The question for CS2 (rutile) is at which pressure its effective electron mass reaches 0.635 mₑ, within 0.030 mₑ. We answer it with HISS calculations in the unnamed plane-wave code. We did not relax the structures with the same method. They had been relaxed with HSE06+D3 before these calculations. The calculations can be done at 0, 2, 4 and 6 GPa and at no other settings.

At 4 GPa, the starting point, the result is 0.704 mₑ. That is too high, and one run does not tell us which way to go, so we made a second run at 0 GPa. It gives 1.494 mₑ. The direction was wrong. On the other side, at 6 GPa, the result is 0.629 mₑ. This result is inside the tolerance, so the search is complete.